Looking for a Debye temperature of 243.9 K within 10.0 K among 11 crystals of 5 elements, calculating one candidate at a time with SevenNet-0 in SevenNet. The mean atomic mass of each candidate is already known:

| candidate | structure | mean atomic mass (u) |
|---|---|---|
| BaSrCoNiO5 | Pmmm | 46.95 |
| Al5InSbAs4P | Cm | 58.51 |
| ZnCd2TeSeS | Pmn2_1 | 88.14 |
| Al3In3SbAs4P | Cm | 73.15 |
| LuTaSiGeO8 | I-4m2 | 48.72 |
| LiTaNbAgO6 | C2 | 48.47 |
| K2In2TeSO2 | Pmm2 | 62.44 |
| Sr2Pd4BiAsP2 | Amm2 | 94.68 |
| Li4TaNb2BiO12 | R3 | 39.77 |
| Y2Al2GaInN6 | P1 | 41.70 |
| ZrTiTaNiSi4 | Pm | 61.38 |

In earlier results for crystals of 5 elements, those with a higher mean atomic mass mostly showed a lower Debye temperature. So we lean on the mean atomic mass when choosing.

We started with Li4TaNb2BiO12. Its Debye temperature comes out at 457.7 K.

Too high, so we chose Al3In3SbAs4P, with a higher mean atomic mass of 73.15 u. It gives 247.0 K.

That matches 243.9 K within the tolerance, so this is our crystal.